Here is the question. At which biaxial strain in the (001) plane does the mean nearest-neighbour distance of Li3CuO3 (P4_2/mnm) reach 1.868 Å, within 0.002 Å? We answer it with PBE calculations in VASP 6.6.1. The catch is that runs exist for -3, -1.5, 0, +1.5 and +3 % and for nothing in between.

At +1.5 %, the first run gives 1.895 Å. The value came out too high. What we know is that stretching a crystal usually moves its atoms apart. So 0 % is the sensible next step. It gives 1.885 Å.

A linear estimate from the last two points puts the target near -2.5 %. We run at -3 %, the closest available setting. That gives 1.868 Å. That is close enough to the target. The search took three runs.